Matching a required ionisation energy within films with (110) faces that contain nitrogen

Sought: one of 11 films with (110) faces that contain nitrogen with an ionisation energy of 5.771 eV, within 0.080 eV. Candidates are calculated one at a time with PBE in Quantum ESPRESSO.

Earlier calculations give the mean nearest-neighbour distance for each candidate, as follows.

```
candidate	crystal structure	film	mean nearest-neighbour distance (Å)
YN(110)	rock salt	10.4 Å	2.2824
YScN2(110)	P4/mmm	16.5 Å	2.2936
YSc2AlN4(110)	–	10 Å, Al at the surface	2.1322
ScAlN2(110)	P4/mmm	8.7 Å	2.0793
MgHf2IN3(110)	P4/mmm	9.0 Å	2.2720
GaN(110)	zinc blende	6.4 Å	1.9061
In2PN(110)	–	8 Å, N at the surface	2.2886
YSc2GaN4(110)	–	10 Å, Ga at the surface	2.1630
YSc2In2N5(110)	I4mm	7.0 Å	2.2475
InN(110)	zinc blende	14.3 Å	2.1565
Ti2N2O(110)	Cmc2_1	5.2 Å	1.8129
```

For films with (110) faces that contain nitrogen, earlier results link a larger mean nearest-neighbour distance to a lower ionisation energy in most cases. The choice follows this rule.

The search starts with In2PN(110), which gives 4.839 eV. The result lies below the target, so YSc2AlN4(110) is tried next, as its mean nearest-neighbour distance is smaller (2.1322 Å). It gives 4.621 eV. The rule of thumb fails for YSc2AlN4(110), whose result lies further from the target. The mean nearest-neighbour distance is not the only factor. Since the result lies below the target, GaN(110) comes next, with a smaller mean nearest-neighbour distance of 1.9061 Å. Its value is 5.774 eV. This meets the target within the tolerance, so the search ends here with this crystal.